Finding the biaxial strain in the (100) plane that gives NbN (I4_1md) a target strain normal to the plane

Target: a strain normal to the plane of -0.359 % ± 0.080 % for NbN (I4_1md). The setting varied is biaxial strain in the (100) plane, and each run is a PBE calculation in VASP. The available settings are limited to -2, -1, +1 and +2 %.

The first run, at -2 %, gives 0.887 %.

It is known that a crystal that is stretched in a plane usually gets thinner across it. As the value at this point was too high, +1 % was chosen next and returned -0.393 %. The value is accepted, being within the tolerance, and the search ends.